Our aim is to find the strain along [010] under uniaxial stress at which AlIn2AsP2 (Cm) has a uniaxial stress of -1.1 GPa, within 0.2 GPa. To this end we carry out a series of PET-MAD-S 1.6+D3(BJ) calculations in UPET. We should keep in mind that runs are possible only at -2, -1, +1 and +2 %.

Our first run is made at +1 % and returns 0.8 GPa.
We know that more stretching needs more tensile stress. With the current value too high, this points us toward -1 %, and the run there gives -1.0 GPa.
The result therefore lies close enough to the target of -1.1 GPa, and we stop after two runs.